Exercise: at which strain along [0001] under uniaxial stress does the minimum optical phonon frequency of ThAl2 (P6/mmm) reach 136.8 cm⁻¹, within 0.9 cm⁻¹? Calculations with PBEsol in VASP 6.6.1 answer this. Runs are possible only at -1.2, 0, +1.2 and +2.4 %.

The first run, at 0 %, gives 149.7 cm⁻¹.
Too high. A single run does not tell the direction, so we try +1.2 % as well and get 143.7 cm⁻¹.
Drawing a straight line through the last two points puts the target near +2.6 %. We run the nearest setting, +2.4 %, and get 137.2 cm⁻¹.
This is within the tolerance, and the search stops here, after three runs.